### The electron affinity as a search criterion across single layers that contain bromine

The goal is an electron affinity of 2.588 eV, within 0.100 eV. We test 12 single layers that contain bromine one by one, using HSE06@PBE in GPAW 26.7.0. Before these calculations, all structures had been relaxed with PBE+D3(BJ).

Earlier calculations give the band gap of each candidate:

```
candidate    band gap (eV)
CdHgBr4                3.3
Re3Te2Se2Br            1.3
InBr3                  4.0
CaCdBr4                4.5
ZnSnBr6                3.1
MgBr2                  6.0
HfBrN                  3.4
ZnGeBr6                2.5
NaLiNb2Br12            2.9
NbSeSBr2               2.3
Mg2Br3Cl               6.1
AlBr3                  5.2
```

This trend holds for single layers that contain bromine in earlier results: a larger band gap mostly means a smaller electron affinity. It guides the next choice.

The search begins with NaLiNb2Br12, which gives 4.579 eV. Since the value is too high, we try AlBr3. Its band gap of 5.2 eV is larger. The result is 2.607 eV. It meets the target within the tolerance. The search ends after two runs.